Finding the pressure that gives Co3PtSi2Ge2 (Pm) a chosen density

The task is to find the pressure at which Co3PtSi2Ge2 (Pm) has a density of 9.28 g/cm³, to within 0.03 g/cm³. The calculations use r2SCAN in VASP 6.6.1. Only the following settings are available for runs: 0, 3, 6 and 12 GPa.

The first run, at 0 GPa, gives 9.13 g/cm³.

Here pressure raises the density. With the value so far too low, that places the next run at 3 GPa, and the result there is 9.27 g/cm³. We have reached the target of 9.28 g/cm³ within the tolerance, which ends the search.